Using HSE06@PBE in GPAW, we look for the strain along [100] under uniaxial stress at which Mg5ZnO6 (C2/m) reaches a band gap of 5.53 eV, allowing 0.01 eV either way. All geometries were relaxed with PBEsol beforehand. Runs can only be done at the following settings: -3.6, -2.4, -1.2 and 0 %.

Our first run is at -2.4 %, with a result of 5.56 eV. The value is too high, but one run does not show the direction. We try 0 % next and get 5.50 eV. From a straight line through the last two points, the target should be at roughly -1.2 %. At -1.2 %, the nearest setting, we get 5.53 eV. The target of 5.53 eV is met within the tolerance, and the search ends here.

The table below collects every run from this page, in the order they were made.

```
strain (%)  band gap (eV)
-2.4                 5.56
0                    5.50
-1.2                 5.53
```